**Strain along [001] under uniaxial stress as a control on the density of Sc3InN4 (Cmmm)**

The target is a density of 5.331 g/cm³ for Sc3InN4 (Cmmm), within 0.005 g/cm³. We calculate with SevenNet-0 in SevenNet 0.13.0 to locate the strain along [001] under uniaxial stress that gives it. Runs are available at -2, -1, 0, +1 and +2 % and at no other setting.

At 0 %, the first calculation yields 5.378 g/cm³.
It is known that stretching a crystal usually lowers its density. As the present result is too high, the search continues with +1 % and finds 5.354 g/cm³.
A straight line through the last two runs reaches the target at about +2.0 %. The nearest available setting, +2 %, gives 5.332 g/cm³.
This is within the tolerance, so the search ends.